### Finding the strain along [001] under uniaxial stress that gives TiSn3Se4S4 (C2/m) a target density

Using r2SCAN in VASP, we looked for the strain along [001] under uniaxial stress at which the density of TiSn3Se4S4 (C2/m) equals 4.816 g/cm³ to within 0.006 g/cm³. The calculations can only be carried out at -2.4, -1.2, 0, +1.2 and +2.4 %, so the answer has to come from among these settings.

At 0 %, the first calculation yields 4.760 g/cm³. Our current value is too low. Physics points the way here: stretching a crystal usually lowers its density. Following that, we moved to -2.4 % and obtained 4.819 g/cm³. This lies within the tolerance of the target, so the search ends here, after two runs.